Using VASP 6.6.1 with LAK, several runs were made to find the thickness of a film with (100) faces at which SiO2 (rutile) has an electron affinity of 3.48 eV, allowing a difference of 0.01 eV. A separate method, r2SCAN, was used to relax the crystal structures before these calculations were made. Only a fixed set of settings is available for the runs, namely 6.3, 8.4, 10.5 and 12.6 Å.

A first run is made at 12.6 Å, and it gives 3.39 eV. Since the first result was too low and it came from the setting at the very end of the range, the search had to move in the only direction left. This led to 8.4 Å, which gave 3.48 eV. Since this lies within the tolerance, no further runs are needed.